Screening crystals of space group Immm that contain nitrogen for a given density

Which of 8 crystals of space group Immm that contain nitrogen has a density of 7.75 g/cm³, within 0.30 g/cm³? To answer this, candidates are calculated one after another using PBE in GPAW.

The mean atomic mass is already known for every candidate and is listed below.

```
candidate  mean atomic mass (u)
ZrNb2CN2                     53
Nb2WCN2                      68
Sc4InN5                      36
YIn2N3                       60
HfTi4N5                      44
Ta2CrN3                      76
ZrTi4N5                      35
ZrHf4N5                      88
```

Among crystals of space group Immm that contain nitrogen, a higher mean atomic mass has mostly gone with a higher density in earlier results. This trend is used to choose which candidate to try. A first calculation, for ZrTi4N5, returns 5.78 g/cm³. The value falls short of the target, so the next candidate should have a higher mean atomic mass. HfTi4N5, at 44 u, gives 7.23 g/cm³. A straight line through the two most recent results gives an estimated mean atomic mass of 47 u for the target. ZrNb2CN2, whose mean atomic mass of 53 u is the nearest available, gives 7.70 g/cm³. This crystal is therefore the one being looked for.